Finding the biaxial strain in the (001) plane that gives Al2Ga3InN6 (Cm) a set mean nearest-neighbour distance

Using SevenNet with SevenNet-0, we change the biaxial strain in the (001) plane for Al2Ga3InN6 (Cm) until its mean nearest-neighbour distance lies within 0.0010 Å of 1.9353 Å. No setting other than -1.5, -0.75, 0, +0.75 and +1.5 % can be run.

Starting point: +1.5 %, giving 1.9526 Å. The value so far is too high. Since stretching a crystal usually moves its atoms apart, the next setting is 0 %, which gives 1.9414 Å. A linear estimate based on the last two runs gives about -0.82 %. The closest setting available is -0.75 %, with 1.9352 Å. That meets the target 1.9353 Å within the tolerance. Search complete after three runs.